Locating a specified transverse speed of sound among crystals that contain nitrogen

Among 12 crystals that contain nitrogen, one with a transverse speed of sound of 1.889 km/s, within 0.200 km/s, is sought. Calculations use GFN1-xTB in tblite 0.8.0, one candidate per run. Candidate volumes per atom from earlier calculations are tabulated below.

| candidate | volume per atom (Å³) |
|---|---|
| TiSi5N8 (R-3m) | 8.934 |
| Ga3SbN4 (Pm) | 13.295 |
| Si5PbN8 (Pm) | 12.345 |
| Ga3BiN4 (Pm) | 14.392 |
| B4P3N (Cm) | 10.433 |
| B6P5N (P31m) | 10.778 |
| Si5SnN8 (F-43m) | 9.438 |
| V4CN3 (Pm-3m) | 8.431 |
| B3AsPN (Cm) | 10.353 |
| B8P3N5 (Cm) | 8.104 |
| Si5PbN8 (I-4) | 11.348 |
| Si4GePbN8 (I-4) | 11.649 |

The choice of candidate follows a trend seen in earlier results for crystals that contain nitrogen. There, a larger volume per atom mostly comes with a lower transverse speed of sound. First run: Si5PbN8 (Pm), giving 3.765 km/s. The last value is too high. Moving to a larger volume per atom, the next candidate is Ga3BiN4, with 14.392 Å³. It gives 2.019 km/s. This crystal is the one sought. The search is complete.